Which of 9 films that contain antimony has an ionisation energy of 4.86 eV, within 0.03 eV? The ionisation energy is calculated with PBEsol in VASP, one candidate at a time.

Previous work has computed the mean nearest-neighbour distance for each candidate. The table collects these values.

| candidate | crystal structure | film | mean nearest-neighbour distance (Å) |
|---|---|---|---|
| MgSnSb2(11-20) | R3m | 9.3 Å | 2.77 |
| Al5SbAs4(100) | I-4m2 | 4.1 Å | 2.42 |
| PbSbAsO6(11-20) | P312 | 7.7 Å | 1.90 |
| LaSb(110) | rock salt | 4.6 Å | 3.06 |
| In2SbP(11-20) | R3m | 8.8 Å | 2.61 |
| AlIn2SbAs2(11-20) | P3m1 | 4.3 Å | 2.54 |
| Ge2BiSbTe5(010) | Cm | 6.1 Å | 2.76 |
| In3Sb2As(11-20) | P3m1 | 6.8 Å | 2.73 |
| Al4Sb2AsP(010) | Cm | 6.2 Å | 2.46 |

Past calculations on films that contain antimony point to a trend. A larger mean nearest-neighbour distance mostly comes with a lower ionisation energy. This guides the choice of candidates. Starting with In3Sb2As(11-20), we get 4.72 eV. This is below the target. A candidate with a smaller mean nearest-neighbour distance should help, and In2SbP(11-20) has one, at 2.61 Å. Its result is 4.86 eV. The result falls within the tolerance. This is the crystal the search set out to find.